Which of 15 crystals of three elements has a minimum direct gap of 5.8 eV, within 0.2 eV? To answer this, we calculated the minimum direct gap of the candidates one at a time, with G0W0@PBE in VASP. We took the crystal structures as relaxed earlier with PBEsol.

The table below gives the mean atomic mass of each candidate, which was known before the search began.

| candidate | structure | mean atomic mass (u) |
|---|---|---|
| Ag2BrCl | P3m1 | 83 |
| YAlO3 | P6_3/mmc | 33 |
| LaSF | P4/nmm | 63 |
| ScInN2 | P-4m2 | 47 |
| GaPO4 | I-4 | 27 |
| AgPO3 | R3m | 37 |
| Ca2SbI | P3m1 | 82 |
| ScAl3O6 | Pm | 22 |
| LaGaO3 | cubic perovskite | 51 |
| Al2GaN3 | I4/mmm | 28 |
| Si2SnO6 | C2 | 30 |
| Hf3SiO8 | P-4m2 | 58 |
| SrCdF4 | P4/mmm | 46 |
| MgZn3O4 | Amm2 | 36 |
| In3AsP2 | Imm2 | 80 |

Within crystals of three elements, earlier results show the mean atomic mass and the minimum direct gap moving in opposite directions for the most part, with a higher mean atomic mass mostly meaning a smaller minimum direct gap, and this informed the order of the search. The search opened with Si2SnO6, which gave 6.3 eV. The result was too high. We therefore chose a candidate with a higher mean atomic mass, MgZn3O4 with 36 u, and obtained 2.8 eV. The last two results, joined by a straight line, suggest a mean atomic mass of about 31 u. The nearest remaining candidate is YAlO3 (33 u), for which we found 5.9 eV. The search therefore stopped with this crystal as the one being looked for.